**A crystal with a given volume per atom among crystals that contain chlorine**

Which of 11 crystals that contain chlorine has a volume per atom of 26.94 Å³, within 0.50 Å³? The volume per atom is calculated one candidate at a time with rev-vdW-DF2 in CP2K 2026.2.

The candidates and their known mean atomic mass are listed here.

| candidate | structure | mean atomic mass (u) |
|---|---|---|
| SrCaCl4 | R-3m | 44.92 |
| Cs2InCuCl6 | Fm-3m | 65.69 |
| NbSbI4Cl4 | Cmmm | 86.41 |
| CsRbPdBr5Cl | Imm2 | 84.42 |
| Cs2GeSnBr2Cl4 | I4/mmm | 75.88 |
| CsCuCl2 | P4/nmm | 66.84 |
| ScNbN2Cl2 | P-6m2 | 39.46 |
| TaBiP2Cl2 | P-6m2 | 87.13 |
| CdCl2 | R-3m | 61.10 |
| Hf2Br3Cl3 | P-62m | 87.88 |
| SrCaBr3Cl | R3m | 67.14 |

Earlier results for crystals that contain chlorine show that those with a higher mean atomic mass mostly have a larger volume per atom. This guides the choice.

ScNbN2Cl2 is calculated first. The volume per atom is 16.89 Å³. This is too low. A crystal with a higher mean atomic mass is next: Cs2GeSnBr2Cl4, with 75.88 u. It gives 34.13 Å³. Linear estimate: a mean atomic mass of about 60.69 u. Nearest candidate left: CdCl2, with 61.10 u. Result: 25.45 Å³. A linear estimate from the last two results gives a mean atomic mass of about 63.64 u. The closest remaining candidate is Cs2InCuCl6 (65.69 u), which gives 27.05 Å³. This is the crystal sought. The search ends after four runs.